Finding the pressure that gives LiBr (rock salt) a chosen density

This section searches for the pressure that gives LiBr (rock salt) a density of 3.621 g/cm³, within 0.010 g/cm³, using SevenNet-0 in SevenNet 0.13.0. In this workflow the setting can take the values 0, 0.5, 1 and 1.5 GPa and nothing in between.

Our first setting is 1.5 GPa. The result is 3.649 g/cm³. The current value is too high. Since pressure raises the density, the next setting has to lie on the side that corrects this, which is 1 GPa. It gives 3.578 g/cm³. At this point the search has run out of settings to try. The results for 1 GPa and 1.5 GPa, which sit next to each other, lie on either side of 3.621 g/cm³, but both fall outside the tolerance. We report 1.5 GPa as the closest, with 3.649 g/cm³, and note that linear interpolation would place the target near 1.30 GPa.